At which biaxial strain in the (001) plane does the refractive index of PbTiO3 (P4mm) come to 2.66, within 0.01? I tried to answer this with PBEsol calculations in VASP. Only the following settings could be computed: -2, -1, 0, +1 and +2 %.

I started at −1 % and got 2.63. Too low, but a single run does not show which way the value moves. A second run at −2 % gives 2.59.

A straight line through the last two runs reaches the target at about −0.2 %. The nearest setting available is 0 %, and it gives 2.68. So the target of 2.66 cannot be hit with the settings on offer. It lies between the results for the neighbours −1 % and 0 %, neither within the tolerance. The best of the two is 0 %, with 2.68. If the value changed in a straight line between them, it would reach the target at about −0.4 %.